Goal: among 10 films with (001) faces that contain sulfur, find one whose electron affinity is 3.150 eV within 0.100 eV. Calculations use PBE in VASP, one crystal at a time. The relaxed structures come from PBEsol.

We already have the band gap of every candidate from earlier calculations. The table shows them.

```
candidate        crystal structure                     film  band gap (eV)
SrMgS2(001)                      –  10 Å, Sr at the surface            2.0
PbS(001)                 rock salt                   11.8 Å            1.2
HfSO(001)                    P2_13                    5.6 Å            2.6
PdPtSe2S2(001)              P2_1/c                   11.2 Å            0.2
TaInSe2S2(001)              P2_1/c                   12.7 Å            0.3
MgS(001)                         –  10 Å, Mg at the surface            2.9
SnSO(001)                    P2_13                   11.5 Å            1.1
ZrS2(001)                   P2_1/c                   15.6 Å            0.9
Ge3Sn3S4O8(001)                  –    8 Å, S at the surface            0.5
MgSnS2(001)                      –  10 Å, Sn at the surface            0.7
```

Earlier results for films with (001) faces that contain sulfur show that a larger band gap mostly goes with a smaller electron affinity. This guides the choice.

The search begins with ZrS2(001). The result is 4.462 eV.

Since the result is too high, the next candidate has a larger band gap: SrMgS2(001), at 2.0 eV, giving 2.519 eV.

The value is below the target. We move to a smaller band gap and try PbS(001) (1.2 eV), which gives 3.109 eV.

The result meets the target of 3.150 eV, so this is our crystal.